# Which thickness of a hydrogen-capped film with (111) faces gives the target band gap for C (diamond)

The question was at which thickness of a hydrogen-capped film with (111) faces the band gap of C (diamond) reached 3.69 eV, within 0.02 eV. I answered it with calculations using HSE03 in the unnamed plane-wave code. Before these runs, the structures had already been relaxed with PBEsol. The set of settings open to calculation was 4.1, 6.2, 8.2 and 10.3 Å, and nothing else.

Starting at 8.2 Å, I got 3.39 eV. The value was below the target, but a single run gave no direction, so I tried 6.2 Å as well. That gave 3.49 eV. The last step had gone the right way but not far enough, so the next run was at 4.1 Å, further on. It gave 3.68 eV. The result was within the tolerance, which ended the search after three runs.